TaReSi (Ima2): finding the biaxial strain in the (100) plane that gives a chosen density

For TaReSi (Ima2) I wanted the biaxial strain in the (100) plane at which the density reaches 14.75 g/cm³, within 0.01 g/cm³. I searched for it with PBEsol calculations in GPAW. The available settings are 0, +0.5, +1 and +1.5 %. No runs are possible between or beyond these values.

I started at 0 %, which gave 14.80 g/cm³. At this point the result was too high. It is known that stretching a crystal usually lowers its density, and that told me which side to search on. The next setting was +0.5 %, with a result of 14.75 g/cm³. Since this lies within the tolerance, no further runs were needed. The search took two runs in total.